I searched for the strain along [1-100] under uniaxial stress that gave ZnS (P6_3mc) a minimum direct gap of 2.125 eV within 0.004 eV, calculating each setting with PBEsol in VASP. The set of settings open to calculation was -3, -2, -1 and 0 %, and nothing else.

I started at −1 %, which gave 2.095 eV. The result fell short of the target, and I did not yet know which way to go, so I ran −2 % next to find out. It gave 2.068 eV.

A straight line through the last two runs reached the target at about +0.1 %. The nearest available setting was 0 %, which gave 2.122 eV. With that run inside the tolerance, the search was complete after three runs.